## Mo2TeSe2S (P3m1) and the biaxial strain in the (0001) plane needed for a target effective hole mass

This search asks which biaxial strain in the (0001) plane gives Mo2TeSe2S (P3m1) an effective hole mass of 1.24 mₑ, to within 0.02 mₑ. Each step is a PBE+D3(BJ) calculation in GPAW. Each candidate setting must come from this list: -1.5, -0.75, 0, +0.75 and +1.5 %.

The search opens at 0 % with a result of 1.00 mₑ. Too low. To find the direction, we add a run at +1.5 % and obtain 0.86 mₑ. The result moved away from the target, so we go the other way, to -0.75 %, which returns 1.10 mₑ. A linear estimate from the last two results points to about -2.06 %. We run the closest setting, -1.5 %, and get 1.23 mₑ. The value falls inside the tolerance around the target, which ends the search after four runs.

The table below lists every run described above, in the order we carried them out.

```
strain (%)  hole mass (mₑ)
0                     1.00
1.5                   0.86
-0.75                 1.10
-1.5                  1.23
```